Which of 12 crystals that contain lead has a maximum zone-centre phonon frequency without LO shift of 102 cm⁻¹, within 20 cm⁻¹? The maximum zone-centre phonon frequency without LO shift is calculated with MACE-MPA-0 in MACE, one candidate at a time. The table gives the volume per atom of the candidates, known from earlier calculations.

| candidate | volume per atom (Å³) |
|---|---|
| ZrSnPb2O6 (Cm) | 14.815 |
| ZrSn2Pb3O9 (P-3m1) | 14.347 |
| CaRu2PbO6 (Imm2) | 12.345 |
| HfSiGePbO8 (P2) | 10.910 |
| RuPb2BiO6 (Fm-3m) | 15.248 |
| AgPbI3 (Cmcm) | 37.555 |
| Pb2SO (R-3m) | 22.227 |
| CdPbTe2O6 (Pm) | 16.916 |
| Si3Sn3Pb4 (Cm) | 32.375 |
| Ca2SnPbO6 (Pmm2) | 15.815 |
| MnAgPtPb (F-43m) | 18.565 |
| Pb2TeSe (P4mm) | 33.347 |

For crystals that contain lead, earlier results link a larger volume per atom to a lower maximum zone-centre phonon frequency without LO shift in most cases. The choice of the next candidate follows this trend.

The first candidate is Pb2SO, with a maximum zone-centre phonon frequency without LO shift of 265 cm⁻¹.

Since the value lies above the target, Pb2TeSe is chosen next for its larger volume per atom of 33.347 Å³. It yields 100 cm⁻¹.

The result lies within the tolerance, so this crystal is the one sought. The search took two runs.